For Zn3Cd3SeS5 (Pmm2), we searched for the pressure yielding a lattice parameter c of 10.8997 Å within 0.0200 Å, with each run calculated at the PBEsol level in the unnamed code. Runs can be carried out only at 0, 4, 8 and 12 GPa, with no intermediate settings.

The first run, at 0 GPa, gives 11.1831 Å. With the current value too high, the choice of the next setting follows from the fact that pressure usually shortens the lattice parameters. Accordingly, 8 GPa is calculated next and yields 10.9125 Å. With this result inside the tolerance, the search stops, having taken two runs in total.